Aim: among 10 crystals that contain calcium, find one with a volume per atom of 12.7 Å³, within 0.8 Å³. Candidates are calculated one by one with PBE in VASP 6.6.1.

The table gives the known mean atomic mass for every candidate.

\begin{tabular}{lrr}
\hline
candidate & structure & mean atomic mass (u) \\
\hline
CaC3 & I4/mmm & 19.0 \\
CaSe & NiAs type & 59.5 \\
CaZr & rock salt & 65.7 \\
CaB3C3 & P4/mmm & 15.5 \\
CaNiN2 & Pmmn & 31.7 \\
CaTeI3 & P6mm & 109.7 \\
CaO & Fd-3m & 28.0 \\
SrCaSO & P4/mmm & 43.9 \\
CaIr2S4 & I4/mmm & 79.0 \\
CaPt2 & CdI2 type & 143.4 \\
\hline
\end{tabular}

Earlier results for crystals that contain calcium show that a higher mean atomic mass mostly goes with a larger volume per atom, which guides the choice. First candidate: CaTeI3, with a volume per atom of 55.1 Å³. The result is too high. Next comes CaC3, whose mean atomic mass is lower (19.0 u). It gives 11.1 Å³. The linear estimate from the last two results is a mean atomic mass of about 22.3 u. The closest remaining candidate is CaO, at 28.0 u: 13.2 Å³. That matches the target of 12.7 Å³, so this is the crystal sought, found after three runs.